Which of 14 crystals of space group Cm that contain phosphorus has a minimum direct gap of 0.995 eV, within 0.050 eV? The minimum direct gap is calculated for one candidate at a time with HSE06@PBE in GPAW. Before these calculations, the structures were relaxed with PBEsol. The mean atomic mass of each candidate is already known:

```
candidate    mean atomic mass (u)
Ga5InAs2P4                   61.4
Al3GaSb3P                    68.4
B3PN2                        15.2
Al8AsP7                      31.7
In8AsP7                      75.6
Al7As2P3N2                   32.8
Mg2Be4P3N                    19.2
In5BP6                       64.2
Al5GaSb4P2                   62.8
Al2GaAs2P                    50.8
YAl2Ga2InP6                  48.6
Ga8AsP7                      53.1
Al2GaAsP2                    43.4
Al2In2As3P                   67.4
```

The choice is guided by earlier results for crystals of space group Cm that contain phosphorus, in which the minimum direct gap is mostly smaller where the mean atomic mass is higher.

The first candidate, Mg2Be4P3N, gives a minimum direct gap of 1.255 eV.

To lower the result, Al7As2P3N2, with a higher mean atomic mass of 32.8 u, is calculated next: 1.679 eV.

Contrary to the rule of thumb, Al7As2P3N2 departs further from the target, showing that mean atomic mass does not decide alone. To lower the result, Ga5InAs2P4, with a higher mean atomic mass of 61.4 u, is calculated next: 1.591 eV.

The value is too high. Al3GaSb3P is calculated next, because its mean atomic mass of 68.4 u is higher. The result is 1.025 eV.

This meets the target of 0.995 eV within the tolerance, so the crystal is the one looked for.